Find the thickness of a film with (10-10) faces for which the ionisation energy of ZnTe (wurtzite) is 5.38 eV, to within 0.01 eV. The ionisation energy comes from PBEsol calculations in Quantum ESPRESSO. The available settings are 3.7, 7.4, 11.1 and 14.8 Å. There are no runs at any other setting.

We start at 7.4 Å. That gives 5.19 eV. That is too low, and one run does not tell us which way to go. So a second run at 14.8 Å: it gives 5.12 eV. The result moved away from the target. So we try 3.7 Å instead, on the opposite side: 5.38 eV. That is close enough to 5.38 eV, within the tolerance, so the search ends after three runs.